Using rev-vdW-DF2 in CP2K, I searched for the share of Ta replaced by Hf that gives Ta3Si2Ge4 (C222) a lattice parameter a of 4.9539 Å, within 0.0070 Å. Runs were possible only at 0, 33.3, 66.7 and 100 %, so the answer is limited to these settings.

Starting at 66.7 %, I get 5.0271 Å. This is above the target, and one run does not show which way to move. A second run at 0 % gives 4.9553 Å. That is close enough to the target of 4.9539 Å, and the search ends here.